We want a crystal with a band gap of 0.92 eV, within 0.10 eV, from a list of 10 crystals that contain zirconium. Method: PBE, program: GPAW, one candidate per run. From earlier calculations we already know the formation energy for every candidate. Here they are:

```
candidate	structure	formation energy (eV/atom)
SrZrTiPbO6	Pmm2	-2.7854
ZrSi5Ge2C4	Pmm2	0.1720
ZrHfGe2O6	P4/mmm	-2.0723
ZrZn2AuPd4	R-3m	-0.4987
ZrHfTiS6	P3m1	-1.1557
ZrTiC	R3m	-0.6598
Zr3HfS8	Pmm2	-1.3485
Sr2ZrHfO6	I4/m	-3.3078
Zr2HfNbO8	P-4m2	-3.1360
ZrHfPb2O6	P4/mmm	-2.4521
```

Among crystals that contain zirconium, a higher formation energy mostly goes with a smaller band gap in earlier results. We use that to guide the choice. Run 1 is ZrZn2AuPd4, and the band gap comes out as 0.00 eV. Below target. Next is Zr3HfS8, with a lower formation energy (−1.3485 eV/atom). Result: 0.87 eV. That matches 0.92 eV within the tolerance, so this is our crystal.